For LaRu3Si2 (P6/mmm), the strain along [0001] under uniaxial stress is varied until the calculated mean nearest-neighbour distance equals 2.5889 Å within 0.0010 Å. All runs use PBE in the unnamed plane-wave code. Only the following settings can be evaluated: -3, -1.5, 0, +1.5 and +3 %.

An initial run is made at 0 % and gives 2.5810 Å. The value so far is too low. Since stretching a crystal usually moves its atoms apart, the next run uses +3 %, which gives 2.5986 Å. From a straight line through the previous two points, the target should be reached at roughly +1.3 %. The next run, at +1.5 %, gives 2.5892 Å. This is within tolerance. The setting +1.5 %, giving 2.5892 Å, is therefore accepted after three runs.